Finding the pressure that gives Ge3SnSe3S (Pmm2) a chosen lattice parameter c

At what pressure does the lattice parameter c of Ge3SnSe3S (Pmm2) come to 7.7949 Å, give or take 0.0200 Å? This search answers the question with LDA calculations run in CP2K. Runs are available at 0, 2, 4 and 8 GPa and at no other settings.

We begin at 0 GPa and obtain 8.0551 Å. The value obtained so far is too high. Since pressure usually shortens the lattice parameters, the next run uses 2 GPa, which gives 7.9088 Å. The linear estimate from the last two runs is about 3.6 GPa. The nearest setting we can use is 4 GPa, and it gives 7.7958 Å. That is within the tolerance, and the search stops here, after three runs in total.